We look for the biaxial strain in the (0001) plane at which ScGaBi2O6 (R-3) has a band gap of 2.541 eV. A deviation of up to 0.010 eV is accepted. The calculations use rev-vdW-DF2 in VASP 6.6.1. The structures used here were not relaxed with the same method. Their relaxation had been done with PBEsol. Calculations are available only at -3, -2, -1 and 0 %.

The search starts at 0 %. The result is 2.679 eV. With the starting setting at the edge of what is available and its result above the target, the search can only proceed in one direction. It moves to -1 %, where the calculation returns 2.609 eV.

The last two runs define a straight line. That line meets the target at about -2.0 %. The next run is at the nearest available setting, -2 %, and gives 2.539 eV. The result falls inside the tolerance. The search is complete.